**The bulk modulus of TaRuSb (half-Heusler) and the share of Ta replaced by Nb needed to reach a given value**

The question for TaRuSb (half-Heusler) is this: at which share of Ta replaced by Nb does its bulk modulus come to 188.1 GPa, within 0.4 GPa? Calculations with PBEsol in VASP 6.6.1 will tell us. The calculations, however, can be carried out only at 0, 25, 50, 75 and 100 %, so any answer has to come from among these settings.

At 0 %, the first calculation gives a value of 194.9 GPa. The first run was made at one end of the range of settings, and its value came out too high. Only settings on one side of it are left to try, so we turn next to 50 %, which gives 190.4 GPa.

The straight line through the two most recent runs crosses the target at about 76 %. Taking the closest available setting, 75 %, we find 188.4 GPa. Since this is within the tolerance of the target, the search ends at this point.

All of the runs described above appear in the table below, which keeps them in the order in which they were made.

| share replaced (%) | bulk modulus (GPa) |
|---|---|
| 0 | 194.9 |
| 50 | 190.4 |
| 75 | 188.4 |